Sought is the crystal among 13 films that contain gallium with a surface energy of 0.51 J/m², within 0.07 J/m². The surface energy is calculated one candidate at a time with PBEsol in VASP. The table below lists the mean nearest-neighbour distance of every candidate, as obtained in earlier calculations.

```
candidate        crystal structure    film  mean nearest-neighbour distance (Å)
Al3Ga2As4P(100)              I-4m2   4.0 Å                                 2.37
GaBi(110)              zinc blende   9.0 Å                                 2.73
GaRu2P(100)                   P2_1   4.7 Å                                 2.37
GaIn3P4(010)                    Cm  10.2 Å                                 2.44
Al2GaP3(100)                 I-4m2   3.9 Å                                 2.29
GaAlN2(100)                 Pca2_1  13.6 Å                                 1.86
GaIn3Bi4(001)                I-42m   9.8 Å                                 2.96
AlGa2InP4(010)                  Cm   5.9 Å                                 2.35
Ga3As2N(100)                  Imm2   3.7 Å                                 2.04
Ga2InSb2P(100)               I-4m2   6.4 Å                                 2.55
Al2GaAs2P(010)                Imm2  11.9 Å                                 2.39
AlGaB2N4(010)                   Cm   5.7 Å                                 1.58
Al2GaN3(11-20)                P3m1   7.8 Å                                 1.85
```

In choosing among the candidates, use is made of the observation that, for films that contain gallium, a larger mean nearest-neighbour distance mostly goes with a lower surface energy.

1. For GaIn3P4(010), the first candidate, the surface energy comes out as 0.61 J/m².
2. The result is too high. Ga2InSb2P(100), whose mean nearest-neighbour distance is larger at 2.55 Å, follows and gives 0.55 J/m².

The crystal sought is thus identified after two runs.